At which biaxial strain in the plane normal to [110] does the shortest interatomic distance of MgO (rock salt) reach 2.058 Å, within 0.003 Å? Calculations with PBEsol in the unnamed plane-wave code answer this. Runs are available only at -2.34, -1.63, 0 and +1.98 %.

The first run, at 0 %, gives 2.107 Å.

-1.63 % is run next, because the value is too high and stretching a crystal usually moves its atoms apart. It gives 2.073 Å.

From a straight line through the last two runs, the estimate is -2.35 %. The run at -2.34 %, nearest to it, gives 2.058 Å.

The target, 2.058 Å, is met within tolerance, and the search ends.